Tuning the lattice parameter a of Ta2Nb3N5 (R-3m) by pressure

The pressure required for Ta2Nb3N5 (R-3m) to have a lattice parameter a of 3.079 Å, within a tolerance of 0.003 Å, is found through a series of PBEsol calculations in CP2K. Runs can be carried out at 0, 5, 10 and 20 GPa, and at no other setting.

A first calculation at 0 GPa yields 3.094 Å.

It is known that pressure usually shortens the lattice parameters. As the result so far is too high, the search moves to 10 GPa, where the value is 3.066 Å.

By a linear estimate through the last two points, the target lies at about 5.4 GPa. The next run therefore uses 5 GPa and gives 3.080 Å.

With the result inside the tolerance, the search is complete after three runs.